A screen of crystals of space group Imm2 by band gap

Among 11 crystals of space group Imm2, the search looks for one with a band gap of 2.034 eV (within 0.100 eV). Each candidate is calculated separately with HSE06@PBE in GPAW 26.7.0. All crystal structures in this set come from an earlier relaxation with r2SCAN. The following table shows the mean atomic mass of all candidates, known in advance.

```
candidate   mean atomic mass (u)
Si2Ge                      42.93
CsRbSnI5Cl                111.89
GaIn2P3                    65.38
Zn3TeSeS                   72.46
Si2SnPbO8                  42.51
HfSi2PbO8                  47.49
Al2GaAs3                   58.08
BaSi6N8                    27.86
YNbO4                      40.97
CsRbSnI5F                 110.07
Ta3N5                      76.61
```

Among crystals of space group Imm2, earlier results suggest that the band gap mostly falls as the mean atomic mass rises. The search uses this to choose the next candidate.

The search starts with HfSi2PbO8, whose band gap turns out to be 3.177 eV.

That is above the target. The next candidate therefore has a higher mean atomic mass: GaIn2P3, at 65.38 u, which gives 1.544 eV.

Drawing a straight line through the last two points gives a mean atomic mass of roughly 60.01 u for the target, and the nearest remaining candidate, Al2GaAs3 (58.08 u), yields 2.063 eV.

This crystal meets the target of 2.034 eV, which ends the search.